## Targeting a given band gap within films that contain indium

The search covers 14 films that contain indium, with the aim of finding a band gap of 2.15 eV (tolerance 0.08 eV). Candidates were calculated one after another with PBEsol in the unnamed plane-wave code.

Earlier calculations give the following values of the mean nearest-neighbour distance for the candidates.

```
candidate               crystal structure                    film  mean nearest-neighbour distance (Å)
InBiO3(11-20)                         R3c                  11.7 Å                                 2.13
AlGaIn2Sb4(11-20)                    P3m1                   6.7 Å                                 2.71
Al3InAs4(010)                          Cm                  10.2 Å                                 2.46
In5Sb2AsP2(11-20)                     R3m                   8.7 Å                                 2.62
InP(110)                      zinc blende                  16.6 Å                                 2.53
AlInP2(11-20)                        P3m1                   6.0 Å                                 2.39
Y2Sc3In5N10(010)                        –   8 Å, Y at the surface                                 2.21
Al2In3As5(11-20)                      R3m                   4.2 Å                                 2.50
GaIn3Te4(010)                         P-1                   7.0 Å                                 2.94
ScInO3(11-20)                         R3c                  10.8 Å                                 2.04
ZrInAgTe3(010)                     P2_1/m                   6.1 Å                                 2.80
Al2Ga2In2Sb3As3(10-10)                  –  7 Å, Sb at the surface                                 2.53
In2BAs3(100)                         Imm2                   7.8 Å                                 2.25
Al2GaInP4(11-20)                      R3m                   3.9 Å                                 2.32
```

Within films that contain indium, earlier results link a larger mean nearest-neighbour distance to a smaller band gap in most cases. The candidates were chosen on this basis.

The search starts with AlGaIn2Sb4(11-20), which gives 0.53 eV. Since the value falls short of the target, InBiO3(11-20) was taken next because of its smaller mean nearest-neighbour distance of 2.13 Å. The result is 2.13 eV. This crystal meets the criterion, and the search stops here.